For CdCu2SnTe4 (I-42m), the aim is to find the biaxial strain in the (110) plane at which the strain normal to the plane comes to 2.11 %, within 0.20 %, using r2SCAN calculations in GPAW. Within this work, runs are possible at -2.4, -1.2, +1.2 and +2.4 % and at no other settings.

First, +1.2 % is tried, giving -0.89 %.

It is known that a crystal that is stretched in a plane usually gets thinner across it. With the present value too low, the next run therefore uses -2.4 %, which yields 2.05 %.

With 2.05 % at -2.4 %, the target of 2.11 % is met, after two runs in total.